# Density of HfInN2 (P4/nmm) versus share of Hf replaced by Zr: search for a target value

The aim is to find the share of Hf replaced by Zr at which the density of HfInN2 (P4/nmm) reaches 10.142 g/cm³, within 0.200 g/cm³. Calculations with PBEsol in the unnamed code are used. Only the settings 0, 25, 50, 75 and 100 % are accessible to the calculations.

At 0 %, the first run yields 11.035 g/cm³.

With the value of the first run too high at the extreme setting, the search can proceed in one direction only. It continues with 25 %, giving 10.252 g/cm³. The result meets the target of 10.142 g/cm³ within tolerance, so the search stops here, after two runs.